Task: find the share of Te replaced by Se at which CdHgTeS (P3m1) has a mean nearest-neighbour distance of 2.591 Å (tolerance 0.003 Å). Method: Stillinger-Weber, in LAMMPS 22 Jul 2025. Given: calculations can be carried out at 0, 33.3, 66.7 and 100 % and at no intermediate or further setting.

First run, at 100 %: 2.552 Å. Since the first run already sat at an end of the range and came out too low, every remaining candidate lies on one side of it. Next: 66.7 %. Result: 2.568 Å. The last two runs, joined by a straight line, put the target near 19 %. Run at 33.3 %, the closest available: 2.584 Å. Not yet at the target, though moving toward it. Run at 0 %: 2.600 Å. No setting meets the target. The neighbouring settings 0 % and 33.3 % give results on either side of 2.591 Å, but neither lies within the tolerance. The closer is 33.3 %, with 2.584 Å. Linear interpolation between the two results reaches the target at about 19 %.

All runs described above are listed below in the order in which they were made.

| share replaced (%) | mean nearest-neighbour distance (Å) |
|---|---|
| 100 | 2.552 |
| 66.7 | 2.568 |
| 33.3 | 2.584 |
| 0 | 2.600 |